The biaxial strain in the (010) plane at which the volume per atom of PdPt3Ge4 (Pm) reaches 16.06 Å³, within 0.01 Å³, was determined from PET-OMAD-S calculations performed with UPET. Only the settings 0, +0.75, +1.5 and +2.25 % could be sampled in the calculations.

The search was started at +2.25 %, where 16.27 Å³ was found. The value obtained so far was too high. Since stretching a crystal usually gives it more volume, the search moved to +1.5 %, which gave 16.21 Å³. From a straight line through the two most recent points, the target is expected at about −0.38 %. The run at 0 %, the nearest available setting, yielded 16.07 Å³. The deviation from the target of 16.06 Å³ is smaller than the tolerance, and the search was stopped at this point.